The goal is a minimum direct gap of 4.54 eV, within 0.10 eV. The candidates are 10 crystals with the rock-salt structure. We calculate them one after the other with PBE0@PBE, using GPAW. The structures used here come from an earlier relaxation with PBEsol, which is another method. We already know the mean atomic mass of all candidates. The table gives it.

```
candidate  mean atomic mass (u)
LiBr                       43.4
NaH                        12.0
BaS                        84.7
NaF                        21.0
AgI                       117.4
BaTe                      132.5
CaO                        28.0
ZnO                        40.7
AgBr                       93.9
KH                         20.1
```

For crystals with the rock-salt structure, earlier results show that a higher mean atomic mass mostly goes with a smaller minimum direct gap. We use this to pick the next candidate.

The first candidate is LiBr. The calculation gives 7.06 eV. The value is above the target. So the next crystal should have a higher mean atomic mass. AgBr has 93.9 u, and it gives 4.58 eV. This is the crystal we were looking for.